For GaBPN (P3m1), the pressure is varied until the mean nearest-neighbour distance is within 0.001 Å of 2.043 Å. All runs use rev-vdW-DF2 in VASP 6.6.1. The permitted settings are 0, 2, 4 and 6 GPa. No other values can be requested.

The first run, at 2 GPa, gives 2.035 Å. Value so far: too low. Physically, pressure usually brings the atoms closer together. The search therefore moves to 0 GPa, with the result 2.043 Å. This value meets the target within the tolerance, and the search is finished after two runs.